At which biaxial strain in the (110) plane does the density of states near the Fermi level of SrCaRu2O6 (I-42m) reach 0.560 states/eV per atom, within 0.008 states/eV per atom? We answer this with calculations using PBEsol in VASP. Only a fixed set of settings is available. These are -2, -1, 0, +1 and +2 %.

A first run at 0 % gives 0.622 states/eV per atom.

The value is too high. To find the direction, we try -2 %. This gives 0.744 states/eV per atom.

A straight line through the last two runs reaches the target at about +1.0 %. The nearest available setting is +1 %. It gives 0.575 states/eV per atom.

The result moved toward the target and stopped short. The next setting is +2 %, further on. It yields 0.555 states/eV per atom.

The tolerance is met. The search took four runs in total.

The runs can be interpolated. Exactly 0.560 states/eV per atom then corresponds to about +1.75 %.

Every run from this section appears in the following table. The rows follow the order of the runs.

| strain (%) | DOS within 0.2 eV of the Fermi level (states/eV per atom) |
|---|---|
| 0 | 0.622 |
| -2 | 0.744 |
| 1 | 0.575 |
| 2 | 0.555 |